**Finding the strain along [001] under uniaxial stress at which HfTiCN (P4/mmm) reaches a target transverse strain**

At what strain along [001] under uniaxial stress is the transverse strain of HfTiCN (P4/mmm) −0.153 %, to within 0.030 %? We find out with PBEsol calculations in the unnamed code. Runs are possible only at -1.6, -0.8, +0.8 and +1.6 %.

A run at −1.6 % opens the search with 0.279 %.

The current result is too high. It is known that a crystal that is stretched in one direction usually shrinks across it. This points to +0.8 %, which gives −0.137 %. The result is close enough to the target of −0.153 %. The search stops here.